Which of the crystals that contain hydrogen meets a set band gap

The aim was to find which of 9 crystals that contain hydrogen had a band gap of 0.88 eV, within 0.20 eV. The band gap was calculated for one candidate at a time with LDA in CP2K. The calculations used structures relaxed beforehand with PBE+D3(BJ). The candidates and their known mean atomic masses are listed below.

| candidate | structure | mean atomic mass (u) |
|---|---|---|
| AgSbH4O4 | P2/m | 29.77 |
| Mg4H2O5 | P-3m1 | 16.29 |
| La2HSe2I | Pmm2 | 93.94 |
| YAgH4O4 | P2/m | 26.48 |
| In2HSe2I | Pmm2 | 85.92 |
| AgAsH4O4 | P2/m | 25.08 |
| ScHS2 | Cmc2_1 | 27.52 |
| InAgH4O4 | P2/m | 29.07 |
| Mg2H2O3 | P-3m1 | 14.09 |

Earlier results for crystals that contain hydrogen showed that those with a higher mean atomic mass mostly had a smaller band gap. This trend guided the choice of candidates.

The first calculation, for YAgH4O4, returned 1.33 eV. The result lay above the target. The next candidate, AgSbH4O4, had a higher mean atomic mass (29.77 u) and gave 0.64 eV. The result lay below the target. The next candidate, ScHS2, had a lower mean atomic mass (27.52 u) and gave 0.95 eV. The match was found here, after three runs.